This section finds the strain along [0001] under uniaxial stress at which HfTaN2 (P-6m2) has a maximum zone-centre phonon frequency without LO shift of 637.81 cm⁻¹, within 0.80 cm⁻¹. The runs use PET-OMAD-S in UPET. Values can be obtained at 0, +0.5, +1 and +1.5 %, but not in between.

Starting at 0 %, the value is 647.90 cm⁻¹.
Too high a result at the end of the range leaves only one direction open. The first run gave such a result. The next run therefore uses +0.5 %. It yields 642.93 cm⁻¹.
By a linear estimate from the last two runs, the target lies at about +1.02 %. The next run is at +1 %, the closest setting. It gives 637.74 cm⁻¹.
With this, the target is reached. Three runs were needed in total.